## Choice of pressure for a required minimum direct gap in Zr2TiO6 (Immm)

This memo tracks a search on Zr2TiO6 (Immm). The pressure is varied until the minimum direct gap is 1.98 eV within 0.01 eV. All runs use WC in SIESTA. Geometry relaxation was done with a different method, LDA, before these calculations. The run grid is fixed at 0, 2.5, 5, 7.5 and 10 GPa. Points between these settings cannot be run.

We begin at 10 GPa and get 2.00 eV.

Too high on the first run, which used an end setting. The remaining settings all lie on one side. Next: 7.5 GPa. Result: 1.98 eV.

The target was 1.98 eV. This result is within the tolerance, so the search stops.